### Finding the pressure that sets the lattice parameter c of AlGa2BN4 (P3m1)

Question: at which pressure does the lattice parameter c of AlGa2BN4 (P3m1) reach 9.84 Å, within 0.01 Å? We answer this with MACE-MPA-0 calculations in MACE. Only the settings 0, 2, 4, 6 and 8 GPa are available for runs.

Starting point: 0 GPa. This gives 9.95 Å. So far the result is too high. From physics, pressure usually shortens the lattice parameters. The next setting is chosen on the side this points to. 2 GPa gives 9.92 Å. A linear estimate from the last two points puts the target near 7.3 GPa. We run 8 GPa, the closest setting. It gives 9.84 Å. This value is close enough to the target of 9.84 Å. The search took three runs.